At which pressure does the band gap of BP (zinc blende) reach 2.54 eV, within 0.01 eV? We answer this with PBE0 calculations in Quantum ESPRESSO. A relaxation with PBEsol precedes these calculations and supplies the crystal structures. We can run calculations only at 0, 5, 10 and 20 GPa.

At 0 GPa, the first calculation yields 2.67 eV. An extreme setting gives the first value, and that value is too high. The search therefore continues on the one remaining side with 10 GPa, which returns 2.61 eV.

A straight line through the two latest results meets the target near 21.7 GPa, so the next run uses 20 GPa and returns 2.54 eV. This lies within the tolerance of the target, so the search ends here.